On the strain along [001] under uniaxial stress required for a prescribed transverse strain of NbW2Si6 (Fmmm)

At which strain along [001] under uniaxial stress does the transverse strain of NbW2Si6 (Fmmm) attain -0.326 %, within a tolerance of 0.060 %? This question is addressed by CHGNet 0.3.0 calculations in the chgnet package. The set of settings at which runs were possible comprises -2, -1, +1 and +2 % and no others.

An initial calculation at +2 % yields -0.503 %. The value obtained so far is too low. Since a crystal that is stretched in one direction usually shrinks across it, the next run used -1 %, which gave 0.343 %. A linear estimate based on the last two runs places the target near +1.4 %. The closest available setting is +1 %, which yields -0.300 %. With this result inside the tolerance, the search is complete after three runs in total.